We want to find the pressure at which BN (P-6m2) has a lattice parameter a of 2.507 Å, give or take 0.001 Å. The runs use rVV10 in VASP 6.6.1. For this question the available settings are 0, 2, 4 and 8 GPa. Intermediate values cannot be run.

A first run at 0 GPa yields 2.516 Å. The result so far is too high, and pressure usually shortens the lattice parameters. On that basis the search continues with 2 GPa, which returns 2.512 Å. A straight line through the last two runs reaches the target at about 4.5 GPa. The nearest available setting is 4 GPa, which gives 2.507 Å. That is close enough to the target of 2.507 Å, and the search stops after three runs.